To find the shear strain between [11-20] and [1-100] that gives WMo3Te6Se2 (P-6m2) a mean nearest-neighbour distance of 2.6636 Å within 0.0008 Å, I ran a series of rev-vdW-DF2 calculations with VASP. I could run the calculations only at the following settings: 0, +1.12, +2.25 and +3.38 %.

A first run at 0 % resulted in 2.6738 Å. Since the first result, taken at the outermost setting, was too high, only one direction was left to explore. The next run used +1.12 % and returned 2.6698 Å. According to a linear estimate, the target lies at about +2.9 %. The run at +3.38 %, as close to this as the settings allow, gave 2.6620 Å. Since the target falls between the values at +1.12 % and +3.38 %, the next run was at +2.25 %, between the two. The result was 2.6658 Å. The search ended without a match. The target of 2.6636 Å falls between the results for the neighbouring settings +2.25 % and +3.38 %, but both lie outside the tolerance. I report +3.38 % as the closest, at 2.6620 Å, and linear interpolation places the target near +2.9 %.